One at a time, 10 crystals of three elements are examined with PBEsol in SIESTA to find a crystal whose maximum zone-centre phonon frequency without LO shift comes to 553.8 cm⁻¹, within 20.0 cm⁻¹.

Previous calculations have established the volume per atom of all the candidates, which are summarised in the table below.

```
candidate  structure  volume per atom (Å³)
Ba2MgS3        P-3m1                 26.77
HfV3C4         Pm-3m                  9.78
RbLi4La       P6/mmm                 34.46
TaAl2Pt       I4/mmm                 15.54
LiZnSb        P6_3mc                 19.84
ZrSiGe2        P-4m2                 24.78
CdPbTe2         P3m1                 40.09
CdAuSn      P6_3/mmc                 21.42
YIn2N3         P-3m1                 13.35
Li2InCd      Heusler                 17.78
```

For crystals of three elements, earlier work suggests a general tendency: where the volume per atom is larger, the maximum zone-centre phonon frequency without LO shift is mostly lower. The search makes use of this. Beginning with Ba2MgS3, the maximum zone-centre phonon frequency without LO shift is found to be 298.1 cm⁻¹. The last result lies below the target, which points to a crystal with a smaller volume per atom. TaAl2Pt, at 15.54 Å³, produces 319.0 cm⁻¹. The result falls short of the target, and the search turns to a smaller volume per atom. The choice is HfV3C4, at 9.78 Å³, which yields 814.1 cm⁻¹. Linear estimation gives a volume per atom of about 12.81 Å³ for the target. Among the candidates left, YIn2N3 lies nearest at 13.35 Å³, and its result is 562.2 cm⁻¹. The result identifies this crystal as the one sought, which concludes the search.